Uniaxial stress of ZnCuO2 (P3m1) tuned by strain along [1-100] under uniaxial stress

Goal: a uniaxial stress of -1.42 GPa (within 0.20 GPa) for ZnCuO2 (P3m1), to be reached by adjusting the strain along [1-100] under uniaxial stress. All runs used PET-OMat-S in UPET. The runs were limited to -2, -1, +1 and +2 %. No other settings were possible.

The first run, at -2 %, gave -1.79 GPa. Since the value was too low and more stretching needs more tensile stress, the setting was moved to +1 %. That run gave 1.08 GPa. Since the target fell between the runs at -2 % and +1 %, a run at -1 % was made next. Result: -0.94 GPa. The search ended without a match. The target, -1.42 GPa, lay between the results for -2 % and -1 %, two neighbouring settings, yet both missed it by more than the tolerance. -2 % came closest at -1.79 GPa. Linear interpolation put the target at roughly -1.6 %.